Search among crystals that contain cadmium for a given elastic constant C33

Which of 8 crystals that contain cadmium has an elastic constant C33 of 68.28 GPa, within 4.00 GPa? The elastic constant C33 is calculated with revPBE in SIESTA 5.4.2, one candidate at a time.

The volume per atom of each candidate, taken from earlier calculations, is listed below.

\begin{tabular}{lrr}
\hline
candidate & structure & volume per atom (Å³) \\
\hline
CdPd & WC type & 18.4 \\
CdAu & WC type & 20.0 \\
CdAg & WC type & 20.1 \\
CdPbTe2 & R-3m & 33.1 \\
CdPbSe2 & R-3m & 27.7 \\
MgCd3Se4 & P3m1 & 30.5 \\
MgCd3Te4 & P3m1 & 37.5 \\
GaInCdSe4 & I-4 & 29.8 \\
\hline
\end{tabular}

In earlier results for crystals that contain cadmium, the elastic constant C33 is mostly lower where the volume per atom is larger. This was taken as a guide for the search among crystals that contain cadmium. First run, CdPd: elastic constant C33 179.94 GPa. Above target, hence a candidate with a larger volume per atom: CdPbTe2 (volume per atom 33.1 Å³) gives 59.32 GPa. The target corresponds, by a straight line through the two latest results, to a volume per atom of about 32.0 Å³. MgCd3Se4 is closest at 30.5 Å³. It gives 65.72 GPa. Result accepted: MgCd3Se4, with 65.72 GPa against a target of 68.28 GPa, after three runs in all.